Here the pressure is varied until the mean nearest-neighbour distance of NiCu (R-3m) comes to 2.450 Å, allowing 0.001 Å either way. Each run is a PBEsol calculation in VASP 6.6.1. Of all the settings one might want, only 0, 2, 4 and 6 GPa can actually be computed.

A first run at 4 GPa comes out at 2.457 Å.

Here it helps to recall that pressure usually brings the atoms closer together. The value is currently too high, so the next run uses 6 GPa and gives 2.450 Å. That counts as a match for the target, and the search is finished after two runs.